Here the task was to find, among 11 crystals of space group P4mm, a crystal with an elastic constant C44 of 89.06 GPa (tolerance 2.00 GPa). We worked through them one by one with EAM calculations in LAMMPS. Here is the mean nearest-neighbour distance for each candidate, as known from earlier calculations.

| candidate | mean nearest-neighbour distance (Å) |
|---|---|
| Fe2Ag3Pd3 | 2.72 |
| Cu3Ag3Au2 | 2.69 |
| NiCu2Ag | 2.57 |
| FeNi4Pd2Pt | 2.51 |
| FeCo3Ni3Pt | 2.49 |
| CoCu2Ag3 | 2.63 |
| Co3NiCu5Pt | 2.52 |
| Fe2Co2NiPt | 2.44 |
| Co2CuAg | 2.54 |
| Co3Ni3Cu2 | 2.51 |
| Ag2Au3Pt | 2.82 |

Earlier work on crystals of space group P4mm had shown that a larger mean nearest-neighbour distance mostly meant a lower elastic constant C44, so we chose accordingly.

Our first calculation was for Fe2Co2NiPt and gave an elastic constant C44 of 123.13 GPa. It was too high, so we went for a crystal with a larger mean nearest-neighbour distance. That was NiCu2Ag, at 2.57 Å, and it came out at 55.73 GPa. That was too low, so the next crystal had a smaller mean nearest-neighbour distance. It was FeCo3Ni3Pt, with 2.49 Å, and it gave 107.63 GPa. The linear estimate from the last two results gave a mean nearest-neighbour distance of about 2.52 Å for the target. Nearest among the rest was Co3NiCu5Pt, at 2.52 Å, with a result of 90.10 GPa. This was the crystal we wanted, so we stopped there.